The task is to find the share of Se replaced by S at which Ga2AgAsSe2 (I-4m2) has a longitudinal speed of sound of 4.202 km/s, within 0.030 km/s. I use PBEsol calculations in VASP for it. The available runs cover 0, 25, 50, 75 and 100 %, with nothing in between.

At 50 %, the first run comes out at 4.301 km/s.

That is too high, and one run does not tell me which way to go, so I make a second run at 0 %. It gives 4.106 km/s.

From the last two runs, a linear estimate gives about 25 %. The nearest available setting is 25 %, and there I get 4.209 km/s.

That result is close enough to 4.202 km/s, and the search ends after three runs.